**Finding the pressure that gives CsPt2Se3 (R-3m) the wanted lattice parameter a**

Calculations with GPAW at the PBE level are employed to determine the pressure at which the lattice parameter a of CsPt2Se3 (R-3m) equals 7.3987 Å within 0.0100 Å. It should be kept in mind that the available settings are limited to 0, 2, 4 and 6 GPa.

The search begins at 0 GPa, where the result is 7.5516 Å. The result so far was too high, and since pressure usually shortens the lattice parameters, the next run used 4 GPa, which gave 7.3979 Å. The result is therefore close enough to the target, and the search concluded after two runs.